## Search for a target maximum gap near the Fermi level among point defects in crystals that contain germanium

The aim is to find, among 12 point defects in crystals that contain germanium, one with a maximum gap near the Fermi level of 0.67 eV to within 0.10 eV. Candidates are calculated one after another using HSE06 in the unnamed code. Known from earlier calculations, the distance to the site's neighbours of the candidates is as follows.

```
candidate	crystal structure	defect	mean distance to neighbours (Å)
GeTe	R3m	6.25% Fe	2.95
BaGeB2O6	R-3	7.14% Al	1.77
CdAg2GeTe4	I-42m	Sn-doped, cell of 32 atoms	2.77
La2MgGeO6	R-3	Sb-doped, cell of 70 atoms	2.07
Mg2GeO4	spinel	Se-doped, cell of 56 atoms	2.18
ZnGeSb2	I-42d	Al-doped, cell of 32 atoms	2.69
GeNi2O4	spinel	Pb-doped, cell of 28 atoms	2.04
Sr2GeO4	Ama2	Y-doped, cell of 28 atoms	2.21
ZnGeO3	Pnma	S-doped, cell of 40 atoms	2.24
BeCdGe2As4	I-4	Ga-doped, cell of 40 atoms	2.47
SiGe9	I-4	Sn-doped, cell of 40 atoms	2.59
CdCu2GeS4	Pmn2_1	Br-doped, cell of 32 atoms	2.66
```

Previous results show a trend within point defects in crystals that contain germanium: a larger distance to the site's neighbours mostly goes with a smaller maximum gap near the Fermi level. The search uses this to choose.

1. Calculation begins with Se-doped Mg2GeO4, which gives 3.25 eV.
2. The value is above the target. Moving to a larger distance to the site's neighbours, the search turns to Al-doped ZnGeSb2 (2.69 Å), which gives 0.39 eV.
3. From a straight line through the two latest points, a distance to the site's neighbours of about 2.64 Å is expected to meet the target. Next comes Br-doped CdCu2GeS4, whose distance to the site's neighbours of 2.66 Å is the closest available, with a result of 0.69 eV.

With this value inside the tolerance, the search is complete after three runs.